Strain along [100] under uniaxial stress required for a target volume per atom in BeO (P4_2/mnm)

Search over strain along [100] under uniaxial stress for BeO (P4_2/mnm). Goal: volume per atom 7.064 Å³ ± 0.006 Å³. Each run uses r2SCAN in VASP. Runs are available only at -3, -2, -1 and 0 %.

Run 1 at 0 % yields 7.140 Å³.

The last result was too high. Given that stretching a crystal usually gives it more volume, −2 % is chosen next. It yields 7.067 Å³.

The result lies within tolerance. Total: two runs.